# A target minimum direct gap among crystals of three elements

Among 9 crystals of three elements, one with a minimum direct gap of 1.323 eV, within 0.100 eV, is wanted. Calculations with vdW-DF-C09 in SIESTA 5.4.2 treat one candidate at a time. The calculations start from structures relaxed with another method, PBE. The table below lists the mean atomic masses of the candidates, which are already known.

| candidate | structure | mean atomic mass (u) |
|---|---|---|
| AlGaS3 | C2/m | 39 |
| Si2GeC3 | P3m1 | 27 |
| ZrHf3S8 | P-4m2 | 74 |
| NaNbO3 | R-3 | 33 |
| LuScO3 | I4/mcm | 54 |
| ZrTiO4 | P2_1 | 34 |
| ZrTiO4 | P2/c | 34 |
| Si2SnC3 | P3m1 | 35 |
| Ga3InO6 | Cm | 42 |

Among crystals of three elements, a higher mean atomic mass has in earlier results mostly gone together with a smaller minimum direct gap. The search draws on this tendency.

We begin with LuScO3, which gives 0.655 eV. This is too low, so a crystal with a lower mean atomic mass comes next. It is AlGaS3, with a mean atomic mass of 39 u, and it gives 1.354 eV. This meets the target of 1.323 eV within the tolerance. The crystal sought has been found after two runs.